### Adjusting share of Sn replaced by C to reach a chosen volume per atom in Sn (diamond)

This search looks for the share of Sn replaced by C at which Sn (diamond) reaches a volume per atom of 8.07 Å³, within 1.00 Å³. I ran the calculations with r2SCAN-L in VASP 6.6.1. My runs are restricted to a fixed set of settings, namely 0, 12.5, 50, 87.5 and 100 %.

Starting point: 50 %, result 16.21 Å³.

The value is above the target. To find the direction, I tried 87.5 %, which gave 8.15 Å³. The result lies within the tolerance of the target, so no further runs are needed.